Search over biaxial strain in the (001) plane for a given effective hole mass of La3Si2N3O4 (Immm)

The question addressed here is at which biaxial strain in the (001) plane the effective hole mass of La3Si2N3O4 (Immm) comes to 0.923 mₑ, allowing a deviation of 0.004 mₑ. Calculations with revTPSS, run in VASP 6.6.1, are used to answer it. Structural relaxation was done in a separate, earlier step with PBE, and the values here were computed on the resulting structures. Calculations in this data set can be run only at 0, +0.75, +1.5 and +2.25 %, and no intermediate settings are available.

The search begins at 0 %, where the result is 0.916 mₑ.

The search began at one end of the settings, where the result turned out too low. Only one direction was left open after that, and the following run, at +0.75 %, gave 0.925 mₑ.

With this the search was complete, since the result is within the tolerance.

If the runs are interpolated, exactly 0.923 mₑ is expected at about +0.583 %.